**Finding the pressure that gives Si4SnC5 (P3m1) a desired lattice parameter c**

At which pressure does the lattice parameter c of Si4SnC5 (P3m1) come to 13.2259 Å, within 0.0070 Å? We settle this by calculations with GFN1-xTB in tblite. Calculations are available only at the following settings: 0, 1.5, 3 and 6 GPa.

We begin at 3 GPa and obtain 13.1935 Å.
With the result too low, we can rely on a simple physical fact: pressure usually shortens the lattice parameters. The setting that this suggests next is 0 GPa, and it gives 13.2606 Å.
From a linear estimate based on the last two runs, the target should be reached near 1.6 GPa. The closest setting we can use is 1.5 GPa, and it yields 13.2262 Å.
The result lies within the tolerance of the target value, so no further runs are needed.